To find the biaxial strain in the (110) plane at which the minimum optical phonon frequency of TiAlIrRu (P4mm) is 135.0 cm⁻¹, within 1.0 cm⁻¹, I ran a series of calculations with PBEsol in GPAW. Runs are possible only at 0, +1.2, +2.4 and +3.6 %, so that is the set of settings to choose from.

At 0 %, the first calculation came out at 144.4 cm⁻¹.

Since the starting run sat at the extreme end of the range and its result was already too high, the search could only move the other way. I tried +2.4 % next and got 125.4 cm⁻¹.

On a straight line through the previous two points the target falls at about +1.2 %. Taking the nearest setting, +1.2 %, gave 134.8 cm⁻¹.

Since this lies within the tolerance, the search was complete after three runs.